**Which crystal fits? A target maximum gap near the Fermi level among gallium-doped crystals that contain oxygen**

This search covers 11 gallium-doped crystals that contain oxygen. The goal is a maximum gap near the Fermi level of 2.0 eV, within 0.1 eV. Candidates are calculated one at a time with PBE in the unnamed code. We start from known values. The table shows the change in volume per atom of each candidate, taken from earlier calculations.

| candidate | crystal structure | defect | change in volume (%) |
|---|---|---|---|
| SnSiO4 | Cmmm | Ga-doped, cell of 24 atoms | -2.0 |
| TiNiO3 | R-3 | Ga-doped, cell of 40 atoms | 0.3 |
| Mg3ZnO4 | P2/m | Ga-doped, cell of 32 atoms | 1.6 |
| Mg2SiGeO6 | R3 | Ga-doped, cell of 40 atoms | 2.1 |
| SiO2 | P1 | Ga-doped, cell of 24 atoms | 2.3 |
| SiGeSn2O8 | Cmm2 | Ga-doped, cell of 48 atoms | -1.0 |
| MgZn4O5 | R3m | Ga-doped, cell of 30 atoms | 0.8 |
| MgZnSiGeO6 | R3 | Ga-doped, cell of 40 atoms | 1.8 |
| Ba2MnO3 | C2/c | Ga-doped, cell of 24 atoms | -0.6 |
| MgZnSn4O10 | Amm2 | Ga-doped, cell of 48 atoms | -1.2 |
| MnAl2O4 | spinel | Ga-doped, cell of 28 atoms | 1.2 |

Earlier data on gallium-doped crystals that contain oxygen help here. In these, the maximum gap near the Fermi level is mostly larger where the change in volume per atom is larger. This tells us which candidate to try.

1. We begin with Ga-doped MgZnSiGeO6, which gives 2.9 eV.
2. The result is above the target. The next candidate should have a smaller change in volume per atom. We take Ga-doped MgZn4O5, whose change in volume per atom is 0.8 %. It gives 0.6 eV.
3. Draw a straight line through the last two points. It meets the target at a change in volume per atom of about 1.4 %. We take Ga-doped MnAl2O4, with 1.2 %, which gives 2.0 eV.

The value agrees with 2.0 eV within the tolerance. So this crystal is the one we wanted.